Calculations with PBE in Quantum ESPRESSO are used to determine the thickness of a film with (0001) faces at which AlGaO3 (R-3) attains an electron affinity of 2.974 eV, to within 0.009 eV. It should be kept in mind that the available settings are restricted to 4.5, 8.9, 13.4 and 17.9 Å, and no calculation can be performed between or beyond them.

At 4.5 Å, the starting point, the result is 3.168 eV.

The search began at an end of the available settings, where the result proved too high. With every remaining option on the opposite side, the natural next step was 13.4 Å, and it produced 3.005 eV.

The last step went the right way but not far enough, so the next run goes further, to 17.9 Å. It gives 2.978 eV.

With this value inside the tolerance, the search comes to an end.